This search seeks the biaxial strain in the (001) plane at which the strain normal to the plane of BaYCuAgO5 (P4mm) equals 1.174 % within 0.100 %, computed with PET-OMat-S in UPET 0.3.1. The accessible settings are restricted to -1, -0.5, +0.5 and +1 %.

Starting at +1 % gives -1.365 %. With the value too low, the next step follows from physics: a crystal that is stretched in a plane usually gets thinner across it. Hence +0.5 %, giving -0.702 %. From a straight line through the last two points, the target lies near -0.91 %. The run at -1 %, closest to it, yields 1.457 %. The target falls between -1 % and +0.5 %. The intermediate setting -0.5 % gives 0.708 %. The search ends without a match. The target of 1.174 % falls between the results for -1 % and -0.5 %, adjacent settings, yet neither is within tolerance. The nearest is -1 % (1.457 %). Interpolating linearly, the target would be reached at about -0.81 %.